Our target is an electron affinity of 4.106 eV for Bi2Sb4Te9 (single layer), within 0.030 eV, and the setting to vary is the biaxial strain in its plane. Each run is a PBE calculation in GPAW with local orbitals. Only certain settings are open to the calculations here, namely -2, -1, 0, +1 and +2 %.

The first run, at -2 %, gives 3.840 eV.

The search began at an extreme setting, and the result came out too low. That leaves settings on one side only. Trying -1 % next gives 4.011 eV.

Drawing a straight line through the two most recent results puts the target near -0.4 %. We run at 0 %, the closest setting on offer, and get 4.172 eV.

Neither -1 % nor 0 % will do, although the target of 4.106 eV sits between their results. These are neighbouring settings, so nothing in between is available. The best that can be offered is 0 %, at 4.172 eV, while a linear estimate places the ideal setting near -0.4 %.